The strain normal to the plane of MnFeNi5Pd (Amm2) and the biaxial strain in the (001) plane needed to reach a given value

For MnFeNi5Pd (Amm2), we look for the biaxial strain in the (001) plane that brings the strain normal to the plane to 3.4 %, allowing a deviation of 0.3 %, and we do so by running PBE calculations in VASP 6.6.1. In answering this, we are restricted to the settings at which a run can be made, namely -3, -1.5, +1.5 and +3 %.

Starting at +3 %, we obtain -3.5 %.
So far the result is too low. Physics tells us that a crystal that is stretched in a plane usually gets thinner across it, and following that hint we move to -1.5 %, where the value comes out at 1.7 %.
If we draw a straight line through the last two results, it meets the target at roughly -3.0 %. We therefore run at -3 %, the closest setting available, and obtain 3.3 %.
This meets the target of 3.4 % within the tolerance, which brings the search to an end.